Finding the biaxial strain in the (001) plane at which NaGa2AgTe4 (I-4) reaches a target band gap

The task is to bring the band gap of NaGa2AgTe4 (I-4) to 1.57 eV, within 0.01 eV, by changing the biaxial strain in the (001) plane. Each run is a GLLB-SC calculation in GPAW 26.7.0. We did not relax the structures again. They had been relaxed with HSE06 before. Only a fixed set of settings can be used. These are -2.25, -1.5, -0.75 and 0 %.

Our first calculation is at 0 %. It yields 1.50 eV. The first setting lies at the end of the range. Its value is too low. So the search continues on the one side that is left, with -1.5 %. This gives 1.57 eV. It is within the tolerance. So two runs were enough to reach the target.